## Screening elemental crystals for a target shear modulus

For 13 elemental crystals I look for a shear modulus of 142.78 GPa, allowing 7.00 GPa. The shear modulus is calculated in VASP with PW91, one candidate after another. The following table collects the volumes per atom of the candidates, taken from earlier calculations.

| candidate | structure | volume per atom (Å³) |
|---|---|---|
| W | bcc | 16.242 |
| Si | diamond | 20.445 |
| Ba | bcc | 62.566 |
| Ge | diamond | 24.134 |
| Si | I4/mmm | 21.587 |
| Si | P6_3/mmc | 20.431 |
| Ge | P4_32_12 | 21.759 |
| Au | fcc | 18.067 |
| Cs | bcc | 115.392 |
| Ir | fcc | 14.657 |
| Rh | fcc | 14.116 |
| Ni | fcc | 10.889 |
| Ru | fcc | 13.888 |

Among elemental crystals, a larger volume per atom has mostly gone with a lower shear modulus in earlier results. I let this guide which candidate to try. Beginning with Ir, I get 215.47 GPa. To bring the value down I take Ge (diamond), whose volume per atom of 24.134 Å³ is larger. It yields 41.94 GPa. Drawing a straight line through the two latest results, I expect the target at a volume per atom of roughly 18.627 Å³. Among those left, Au, at 18.067 Å³, is nearest, and I obtain 17.46 GPa. Contrary to the rule of thumb, Au lands further from the target. The volume per atom evidently does not decide everything, and the search goes on. To bring the value up I take W, whose volume per atom of 16.242 Å³ is smaller. It yields 143.08 GPa. So this is the crystal the search was meant to find.